Candidates among crystals that contain yttrium for a required minimum direct gap

The task is to find, among 11 crystals that contain yttrium, one whose minimum direct gap equals 0.926 eV within 0.090 eV. Each candidate is calculated in turn with VASP at the rVV10 level. The table below lists the candidates together with their volume per atom, as obtained in earlier calculations.

```
candidate         volume per atom (Å³)
YPbSbI2 (P-6m2)                   50.9
RbYS2 (R-3m)                      27.5
Y2PF3 (Cmmm)                      24.2
KYS2 (R-3m)                       25.9
YAl3N4 (P-43m)                    12.5
YPbPI2 (P-6m2)                    42.5
YTlS2 (R-3m)                      26.5
Y2Ge2O5 (P-3m1)                   15.1
YPbAsI2 (P-6m2)                   44.9
YGe2SbTe5 (P3m1)                  31.9
Y2Ge2Te5 (P-3m1)                  32.3
```

Earlier results for crystals that contain yttrium show that a larger volume per atom mostly goes with a smaller minimum direct gap. This is used to guide the choice of candidates.

1. The search is begun with Y2PF3, for which 0.808 eV is obtained.
2. As the value lies below the target, Y2Ge2O5 is selected, having a smaller volume per atom of 15.1 Å³. It gives 0.952 eV.

This is the crystal that was sought, and the search ends after two runs.